# Matching a required minimum direct gap among crystals that contain gallium

Which of 12 crystals that contain gallium has a minimum direct gap of 1.015 eV, within 0.200 eV? The minimum direct gap is calculated with HSE06 in the unnamed code for one candidate at a time. The crystal structures had been relaxed beforehand with PBEsol.

The candidates and their known mean atomic masses are as follows.

```
candidate       structure  mean atomic mass (u)
Ga3Sb2P             I-4m2                  80.6
ScGaN2             P4/mmm                  35.7
Sr3TaGa3Si2O14       P321                  40.6
GaIn4P5               R3m                  68.4
Ga4SbAsP2             R3m                  67.2
NbGaO4              P-4m2                  37.8
GaAlSb2               R3m                  85.1
Al4GaP5               R3m                  33.3
Al4GaN5               R3m                  24.8
Al4GaSb5              R3m                  78.6
Ga4Te3Se3              Pm                  89.9
Al4GaAs5              R3m                  55.2
```

For crystals that contain gallium, previous results indicate that the minimum direct gap is mostly smaller where the mean atomic mass is higher. The search uses this to select candidates.

NbGaO4 is taken first, with a result of 3.743 eV. This is too high, so a crystal with a higher mean atomic mass comes next: Al4GaSb5, with a mean atomic mass of 78.6 u. It gives 1.385 eV. A straight line through the last two results suggests a mean atomic mass near 85.0 u. GaAlSb2, at 85.1 u, is the nearest remaining candidate and yields 1.040 eV. With this result the search is complete after three runs, and this crystal is the one sought.